To find the biaxial strain in the (001) plane that gives BaMnSb2 (I4/mmm) an in-plane stress of 1.060 GPa (within 0.100 GPa), I ran a series of PBE calculations in Quantum ESPRESSO 7.5. The set of settings is fixed at -2.4, -1.2, +1.2 and +2.4 %, and runs outside that set are not possible.

I started at +1.2 %, which gives 0.631 GPa.

So far the result is too low, and because more stretching needs more tensile stress, the search moves to +2.4 %. That run gives 1.046 GPa.

That is within tolerance of the target, so the search stops here.